## Searching films that contain lutetium for a chosen ionisation energy

Here we look for a crystal with an ionisation energy of 6.636 eV, within 0.200 eV, among 10 films that contain lutetium. One candidate at a time is calculated with PBEsol using VASP 6.6.1. Before we start, let's look at the band gap of each candidate, as found in earlier calculations.

| candidate | crystal structure | film | band gap (eV) |
|---|---|---|---|
| LuNiP(110) | half-Heusler | 4.1 Å | 0.164 |
| La2LuYO6(11-20) | P3m1 | 3.8 Å | 2.910 |
| LuScNi2Sb2(11-20) | R3m | 4.3 Å | 0.304 |
| Li2LuBiS4(010) | C2/m | 3.8 Å | 2.876 |
| LuAuSn(110) | half-Heusler | 4.6 Å | 0.244 |
| LuF3(0001) | P-3c1 | 10.3 Å | 6.965 |
| LuYSc3N5(100) | – | 10 Å, Lu at the surface | 0.215 |
| LuPO4(110) | I4_1/amd | 7.2 Å | 4.556 |
| LuVO4(110) | I4_1/amd | 9.9 Å | 2.673 |
| Lu2Tl5Bi3Te10(11-20) | – | 11 Å, Lu at the surface | 0.432 |

For films that contain lutetium, earlier results show a common pattern: when the band gap is larger, the ionisation energy is mostly higher as well. Let's use that to pick candidates. Starting with LuF3(0001), the calculation yields 8.899 eV. That is too high, so next is a crystal with a smaller band gap: LuPO4(110), at 4.556 eV. It gives 7.514 eV. From the last two results, a linear estimate points to a band gap of roughly 3.029 eV. We try La2LuYO6(11-20), whose band gap of 2.910 eV is nearest, and obtain 4.464 eV. So far the search has not found a match. From the results and the rule that guided the search, the crystal we want should have a band gap between 2.910 eV and 4.556 eV, yet none of the remaining candidates falls in that range. The closest result came from LuPO4(110), with 7.514 eV.